Finding the biaxial strain in the (001) plane at which KNiF3 (cubic perovskite) reaches a target in-plane stress

Our aim is to find the biaxial strain in the (001) plane at which KNiF3 (cubic perovskite) has an in-plane stress of -3.109 GPa, within 0.300 GPa. To this end we carry out a series of PBEsol calculations in VASP. We should keep in mind that runs are possible only at -1.5, -0.75, +0.75 and +1.5 %.

Our first run is made at +1.5 % and returns 2.595 GPa.

So far the result is too high. Physics tells us that more stretching needs more tensile stress, and following that hint we move to +0.75 %, where the value comes out at 1.357 GPa.

By a linear estimate from the last two runs, the target should lie at about -1.96 %. The run at -1.5 %, the nearest setting available, gives -3.114 GPa.

Since this is within the tolerance of the target, the search ends at this point.

For reference, the runs discussed above are gathered in the following table in the order in which they were made.

| strain (%) | in-plane stress (GPa) |
|---|---|
| 1.5 | 2.595 |
| 0.75 | 1.357 |
| -1.5 | -3.114 |